# Search among crystals of space group I4mm that contain molybdenum for a given density

Which of the 13 crystals of space group I4mm that contain molybdenum reaches a density of 12.112 g/cm³, within 0.300 g/cm³? To answer this, r2SCAN calculations in the unnamed plane-wave code are run for one candidate at a time. Known in advance, the mean atomic mass of the candidates is shown below.

| candidate | mean atomic mass (u) |
|---|---|
| NbMo2CN2 | 54.1 |
| TaWMo | 153.6 |
| Al6CuIrMo | 57.1 |
| TaNbMo | 123.3 |
| TiNbMo | 78.9 |
| MoSiGe | 65.6 |
| BaSrMoO4 | 55.0 |
| HfMoO5 | 50.6 |
| CuAg2Mo2 | 94.2 |
| TiTaMo | 108.3 |
| NbVMo | 79.9 |
| Al6CuRuMo | 46.9 |
| NbWMo | 124.2 |

For crystals of space group I4mm that contain molybdenum, earlier results point to a link: a higher mean atomic mass usually comes with a higher density. The search uses this as a guide.

The first candidate is MoSiGe, with a density of 7.672 g/cm³. Too low. Next comes TiTaMo, whose mean atomic mass is higher, at 108.3 u, and its result is 10.750 g/cm³. The last two results, joined by a straight line, point to a mean atomic mass near 127.2 u. Next is NbWMo, whose mean atomic mass of 124.2 u is closest, and it gives 12.565 g/cm³. From a linear estimate through the last two results, the target lies near a mean atomic mass of 120.2 u. The closest remaining candidate is TaNbMo, at 123.3 u, which gives 11.965 g/cm³. Thus the crystal being looked for is found after four runs.